The task is to find which of 8 crystals that contain gold has a band gap of 4.38 eV, to within 0.10 eV. The band gap is calculated for one candidate at a time with PBE0@PBE in GPAW 26.7.0. The crystal structures were relaxed beforehand with PBEsol. The following table gives the known mean atomic mass for every candidate.

| candidate | structure | mean atomic mass (u) |
|---|---|---|
| Ag2AuCl3 | Cmcm | 86.5 |
| Au2GeS3 | Fdd2 | 93.8 |
| Au3PS3 | R3c | 102.6 |
| AuSbP2O7 | C2 | 44.8 |
| ZrCdAu6Se4S2 | P1 | 126.1 |
| AuBiP2O7 | C2 | 52.7 |
| Li12Au4SO11 | Amm2 | 38.5 |
| AuAsP2O7 | C2 | 40.5 |

Past results for crystals that contain gold suggest that a higher mean atomic mass mostly means a smaller band gap, and this is used to guide the search.

The first calculation, for ZrCdAu6Se4S2, yields 1.65 eV. The value falls short of the target. We therefore moved to AuSbP2O7, whose mean atomic mass is lower at 44.8 u, and obtained 4.29 eV. This is the crystal sought, and the search ends after two runs.